**Density of HfW2MoN4 (P-3m1) as a function of biaxial strain in the (10-10) plane**

Aim: find the biaxial strain in the (10-10) plane at which HfW2MoN4 (P-3m1) has a density of 14.11 g/cm³, within 0.04 g/cm³. Method: r2SCAN, run in VASP. No setting other than -1.5, 0, +1.5 and +3 % can be run.

The search begins at +1.5 %, which gives 13.61 g/cm³.

The value so far is too low. Since stretching a crystal usually lowers its density, the next setting is -1.5 %, on the side this points to. It gives 14.12 g/cm³. The result is within the tolerance. The search is complete after two runs.